### Picking out one of the crystals of three elements by its minimum direct gap

We are looking for a crystal among 10 crystals of three elements whose minimum direct gap is 1.1 eV to within 0.1 eV. The minimum direct gap is calculated for one candidate after another, using HSEsol in VASP 6.6.1. Before these calculations, the structures had been relaxed with another method, r2SCAN+rVV10. We do not need to calculate the mean atomic mass, because it is already known for all candidates, and the table lists it.

\begin{tabular}{lrr}
\hline
candidate & structure & mean atomic mass (u) \\
\hline
WMoO6 & Pm & 46.97 \\
InB2N3 & Fmm2 & 29.74 \\
GeSb2S4 & R3m & 63.48 \\
CdSnO2 & P4/nmm & 65.78 \\
Pb2TeSe & Pmn2\_1 & 155.24 \\
Ge2TeSe & Pmn2\_1 & 87.96 \\
SnPS3 & R-3 & 49.17 \\
PbBi2Te4 & R-3m & 162.22 \\
ZnSnO2 & P4mm & 54.02 \\
Sn2TeSe & Pmn2\_1 & 111.00 \\
\hline
\end{tabular}

Among crystals of three elements, earlier results show that the minimum direct gap is mostly smaller when the mean atomic mass is higher. This guided which candidate we tried.

We begin the search with WMoO6 and obtain a minimum direct gap of 3.7 eV.

That lies above the target, so we move to PbBi2Te4, which has a higher mean atomic mass of 162.22 u. The calculation gives 0.9 eV.

The last two results define a straight line, which meets the target at a mean atomic mass of about 153.99 u. Of the remaining candidates, Pb2TeSe with 155.24 u is nearest to this, and it gives 0.8 eV.

Against the rule of thumb, Pb2TeSe takes us further from the target. The mean atomic mass is clearly not the whole story, but the search goes on. Since we are below the target, we look for a lower mean atomic mass. For Sn2TeSe it is 111.00 u, and the result is 1.1 eV.

This crystal is therefore the one we set out to find, with 1.1 eV as the target, and no further candidates needed checking.